Using r2SCAN in the unnamed plane-wave code, we calculate the ionisation energy of 11 films with (11-20) faces that contain tellurium one by one until one comes within 0.03 eV of 5.45 eV. From previous calculations, we already know the band gap of every candidate. They are listed below.

```json
[
  {"candidate": "MgTe(11-20)", "crystal structure": "NiAs type", "film": "8.4 Å", "band gap (eV)": 2.324},
  {"candidate": "HgZnTe2(11-20)", "crystal structure": "R3m", "film": "4.4 Å", "band gap (eV)": 1.918},
  {"candidate": "Pb5Te2Se2S(11-20)", "crystal structure": "R3m", "film": "6.6 Å", "band gap (eV)": 0.850},
  {"candidate": "Cd4TeS3(11-20)", "crystal structure": "R-3m", "film": "3.9 Å", "band gap (eV)": 1.429},
  {"candidate": "MgCdTe2(11-20)", "crystal structure": "P3m1", "film": "11.4 Å", "band gap (eV)": 2.401},
  {"candidate": "CdHg2Te2Se(11-20)", "crystal structure": "P3m1", "film": "9.2 Å", "band gap (eV)": 1.166},
  {"candidate": "Zn4HgTe2Se3(11-20)", "crystal structure": "R3m", "film": "4.2 Å", "band gap (eV)": 2.487},
  {"candidate": "Hg2Pb3Te5(11-20)", "crystal structure": "–", "film": "11 Å, Hg at the surface", "band gap (eV)": 0.634},
  {"candidate": "Hg5Te2S3(11-20)", "crystal structure": "R3m", "film": "6.6 Å", "band gap (eV)": 1.290},
  {"candidate": "ZnCdTe2(11-20)", "crystal structure": "P3m1", "film": "11.0 Å", "band gap (eV)": 2.055},
  {"candidate": "Zn4CdTeSe4(11-20)", "crystal structure": "R3m", "film": "8.2 Å", "band gap (eV)": 2.062}
]
```

Earlier results for films with (11-20) faces that contain tellurium show that those with a larger band gap mostly have a higher ionisation energy. We use that to pick the next candidate.

The first candidate, Zn4HgTe2Se3(11-20), gives 5.78 eV.

To bring the value down, we choose a crystal with a smaller band gap, namely HgZnTe2(11-20) (1.918 eV). The result is 5.44 eV.

This is close enough to the target of 5.45 eV, so the search ends with this crystal after two runs.